Calculations with PBE in VASP 6.6.1 serve to locate the biaxial strain in the (001) plane at which Si2GeSn3N8 (Pm) reaches a mean nearest-neighbour distance of 1.856 Å, within 0.001 Å. Only the settings -2, -1, 0, +1 and +2 % were available for the runs.

The first run, at 0 %, gives 1.853 Å.

With the value too low, the choice of the next setting follows from the fact that stretching a crystal usually moves its atoms apart. It is +1 %, with a result of 1.856 Å. This is within the tolerance, and the search ends after two runs.